### Exercise: finding a wanted substitution energy among point defects in crystals that contain magnesium

The task is to find, among 15 point defects in crystals that contain magnesium, a crystal with a substitution energy of 0.569 eV, within 0.100 eV. The substitution energy is computed for one candidate after another, using MACE-MPA-0 in MACE. For each candidate, the change in volume per atom is known from earlier work. We list them here.

```
candidate    crystal structure                                                              defect  change in volume (%)
MgZnCd4S6                 P3m1                                          Hg-doped, cell of 48 atoms                   0.1
Mg2Cd4Se3S3              P-3m1                                           I-doped, cell of 36 atoms                   3.3
Mg4TeSe3                 P-43m                                          Sb-doped, cell of 32 atoms                   2.4
Mg2Cd2Te3S                Pmm2                                          Ga-doped, cell of 32 atoms                  -1.6
Mg6TeSe3S2                P3m1                                          Cl-doped, cell of 48 atoms                  -0.5
Mg3Al2O6                   R3m                                          Ga-doped, cell of 44 atoms                   0.8
Mg2GeSnO6                   R3                                          Si-doped, cell of 40 atoms                  -1.2
Mg2PCl                     R3m                                          Te-doped, cell of 28 atoms                   2.5
MgTiB2O6                   R-3                                          Bi-doped, cell of 40 atoms                   5.5
Mg2SiGeN4                 P2_1                                           C-doped, cell of 32 atoms                   0.7
MgAl2Cu                   Cmcm                                          Fe-doped, cell of 32 atoms                  -0.5
MgZnO2                    R-3m  Cu-doped, +1% biaxial strain in the (0001) plane, cell of 28 atoms                  -0.3
Mg2Pd3O8                P6_3mc                                          Cu-doped, cell of 26 atoms                   0.5
MgCo2S4                 spinel                                           I-doped, cell of 28 atoms                   2.2
MgTi2O5                   Cmcm                                          In-doped, cell of 48 atoms                   1.8
```

For point defects in crystals that contain magnesium, earlier results link the change in volume per atom to the substitution energy. A larger change in volume per atom mostly comes with a higher substitution energy. The search follows this trend. The search begins with Hg-doped MgZnCd4S6, which gives 1.052 eV. The last result lies above the target. We pick Cu-doped MgZnO2, since its change in volume per atom of -0.3 % is smaller. Its result is 2.105 eV. The result for Cu-doped MgZnO2 moved away from the target. This goes against the rule of thumb. Clearly the change in volume per atom is not all that counts. We continue the search. We are above the target. We therefore move to a smaller change in volume per atom. The candidate Ga-doped Mg2Cd2Te3S has -1.6 % and gives 0.534 eV. The result for Ga-doped Mg2Cd2Te3S, 0.534 eV, meets the target of 0.569 eV. The search took three runs.